### Search over biaxial strain in the (100) plane for the minimum direct gap of TiGeO4 (Cmmm)

Target: minimum direct gap of TiGeO4 (Cmmm) at 1.08 eV ± 0.01 eV. Variable: biaxial strain in the (100) plane. Method PBE, program FLEUR. Runs are available only at -2, -1, 0, +1 and +2 %.

First run at 0 % gives 1.21 eV. To see which way to go from a value that is too high, run at -1 %. It gives 1.27 eV. A line through the last two results gives about +2.2 %. Nearest setting is +2 %, result 1.09 eV. This is within the tolerance around the target of 1.08 eV, so the search ends here after three runs.

For reference, the runs in the order performed:

| strain (%) | minimum direct gap (eV) |
|---|---|
| 0 | 1.21 |
| -1 | 1.27 |
| 2 | 1.09 |